Which of 8 crystals of the Cu3Au type has a degree of spin polarisation near the Fermi level of 84 %, within 2 %? We answer this by calculating the degree of spin polarisation near the Fermi level with WC in Elk 10.4.9, one candidate after the other. All structures were first relaxed with PBEsol and then used as they were.

To guide the choice, here is the mean atomic mass of every candidate, known before the search.

```
candidate  mean atomic mass (u)
Fe3Au                     91.13
Fe3Ag                     68.85
LiFe3                     43.62
Co3Pt                     92.97
MnZn3                     62.77
ErGa3                     94.11
ZnNi3                     60.36
ZnFe3                     58.23
```

Among crystals of the Cu3Au type, a higher mean atomic mass has mostly gone with a higher degree of spin polarisation near the Fermi level in earlier results, and the search uses this to choose the next candidate.

The first candidate is Fe3Au, and its degree of spin polarisation near the Fermi level comes out as 63 %. The target lies above this result, so the search continues with ErGa3, which has a higher mean atomic mass of 94.11 u. It yields 83 %. This is the crystal the search was looking for.